We calculate the Young's modulus of 16 crystals of two elements one by one with PET-OMAD-S in UPET 0.3.1 until one lands within 20.0 GPa of 326.9 GPa. For each candidate, the mean nearest-neighbour distance is known from earlier calculations and appears in the following table.

```
candidate           mean nearest-neighbour distance (Å)
Ga3Cu2 (P-3m1)                                     2.47
YB2 (P6/mmm)                                       2.16
Al2O3 (C2/m)                                       1.79
BaSn (Cmcm)                                        3.27
TaP (rock salt)                                    2.51
AuRh3 (Cmmm)                                       2.72
Cu4Au3 (Imm2)                                      2.58
PdRu3 (Cu3Au type)                                 2.68
NbW5 (Cmmm)                                        2.73
MgSc (CsCl type)                                   3.08
TaN (I4_1md)                                       2.21
OsB2 (P6_3/mmc)                                    1.97
BaS (rock salt)                                    3.17
SiGe (zinc blende)                                 2.40
OsS2 (Pa-3)                                        2.28
YAg (CsCl type)                                    3.10
```

Among crystals of two elements, those with a larger mean nearest-neighbour distance mostly have a lower Young's modulus, according to earlier results. We use this to choose the next candidate.

The first calculation, for OsB2, returns a Young's modulus of 431.3 GPa. Above target. Next comes OsS2, with a larger mean nearest-neighbour distance (2.28 Å), and the result is 311.7 GPa. This crystal fits the target of 326.9 GPa, and the search stops here.